The task is to find, among 13 crystals of space group I4mm, one whose band gap is 1.345 eV to within 0.100 eV. Each candidate is calculated in turn with mBJ in VASP. The structures were not relaxed with the same method: that step was done earlier with r2SCAN.

The mean atomic mass is already known for every candidate, as listed below.

\begin{tabular}{lr}
\hline
candidate & mean atomic mass (u) \\
\hline
LaMgAlO4 & 36.31 \\
Sr3HfTiO7 & 50.10 \\
CaLaScO4 & 41.13 \\
Ba3HfSnO7 & 68.43 \\
LaLuMgO4 & 57.45 \\
BaCaHf2O6 & 63.04 \\
Sc3AlGaN5 & 30.16 \\
LaMgScO4 & 38.88 \\
LaScZnO4 & 44.75 \\
BaHf2PbO6 & 79.75 \\
LaYMgO4 & 45.16 \\
Ca3HfTiO7 & 38.22 \\
LaScCdO4 & 51.47 \\
\hline
\end{tabular}

We can be guided by a trend seen before in crystals of space group I4mm: those with a higher mean atomic mass mostly have a larger band gap.

Starting with BaHf2PbO6, we find a band gap of 4.707 eV. This is too high, so we turn to a crystal with a lower mean atomic mass: CaLaScO4, with 41.13 u. It gives 3.636 eV. We are above the target, so we move to Sc3AlGaN5, with a lower mean atomic mass of 30.16 u. Its result is 1.336 eV. Since this crystal meets the target, the search is finished after three runs.